The goal is a density of 9.9 g/cm³, within 0.1 g/cm³, for TiTaNb2Cu4 (P4mm), and the setting we vary is the pressure. All runs use PBEsol in VASP 6.6.1. Runs are only possible at the following settings: 0, 4, 8 and 16 GPa.

The first run, at 0 GPa, gives 9.5 g/cm³. Our current value is too low. Physics points the way here: pressure raises the density. Following that, we moved to 8 GPa and obtained 9.9 g/cm³. This meets the tolerance, and the search is finished.